### Search among crystals of space group Ccce for a target lattice parameter a

I looked among 10 crystals of space group Ccce for a lattice parameter a of 6.465 Å, within 0.040 Å. The lattice parameter a was calculated for one candidate after another, with PET-MAD-S 1.6 in UPET 0.3.1. I already had the mean atomic mass for each candidate, as given below.

```
candidate  mean atomic mass (u)
AuGe4                     97.50
Cd4Au                    129.32
PdSn4                    116.25
PtPb4                    204.78
PdPb4                    187.04
In4Au                    131.25
AuSi4                     61.86
AuSn4                    134.36
AuBi4                    206.58
In4Cu                    104.57
```

I relied on a trend seen in earlier results for crystals of space group Ccce: where the mean atomic mass is higher, the lattice parameter a is mostly larger as well.

1. My first calculation was for PdPb4. The result is 6.719 Å.
2. The result lies above the target, so the next candidate was AuSn4, with a lower mean atomic mass of 134.36 u. Its result is 6.527 Å.
3. A straight line through the last two results puts the target at a mean atomic mass of about 117.35 u. Of the remaining candidates, PdSn4 comes nearest, at 116.25 u. It gives 6.446 Å.

This crystal is the one I was looking for.